Using PET-OMat-S in UPET 0.3.1, we calculate the isotopically pure lattice thermal conductivity at 300 K of 15 crystals of three elements one at a time until one reaches 15.49 W/(m K), within 2.00 W/(m K).

Earlier calculations provide the Debye temperature for all of the candidates, summarised in the table that follows.

| candidate | structure | elastic Debye temperature (K) |
|---|---|---|
| BPO4 | I-4 | 739.0 |
| NaIrS2 | P-3m1 | 304.8 |
| GaInP2 | P3m1 | 338.5 |
| NaMgAs | P4/nmm | 298.1 |
| B4PN3 | P-43m | 1468.9 |
| In3SbP2 | I-4m2 | 236.6 |
| Al2AsP | P-4m2 | 444.1 |
| Al4As3P | R3m | 410.3 |
| ZnHgS2 | P6_3mc | 229.6 |
| Al2SbP | P-4m2 | 362.6 |
| GaAlAs2 | Pmn2_1 | 347.4 |
| ScInN2 | I-42d | 402.2 |
| AlIn3P4 | P-43m | 326.5 |
| LuNiSb | half-Heusler | 320.1 |
| Ba2PBr | R-3m | 183.7 |

For crystals of three elements, earlier results indicate that the isotopically pure lattice thermal conductivity at 300 K is mostly higher where the Debye temperature is higher. This relation helps in choosing which candidate to try.

Starting with ScInN2, we obtain an isotopically pure lattice thermal conductivity at 300 K of 33.46 W/(m K).

As the value is too high, the next candidate should have a lower Debye temperature. For In3SbP2, with 236.6 K, the calculation gives 10.90 W/(m K).

A straight line through the last two results puts the target at a Debye temperature of about 270.3 K. Among the remaining candidates, NaMgAs comes nearest, at 298.1 K, and it gives 1.90 W/(m K).

Contrary to the expected tendency, NaMgAs lies further from the target. The Debye temperature alone does not decide the outcome, and we continue. Being below the target, this result leads us to Al2SbP, which has a higher Debye temperature of 362.6 K. The calculation returns 34.18 W/(m K).

This is too high, so a crystal with a lower Debye temperature is chosen next: NaIrS2, with a Debye temperature of 304.8 K. It gives 14.32 W/(m K).

Since this result falls within the tolerance, this is the crystal that was sought, found after five runs.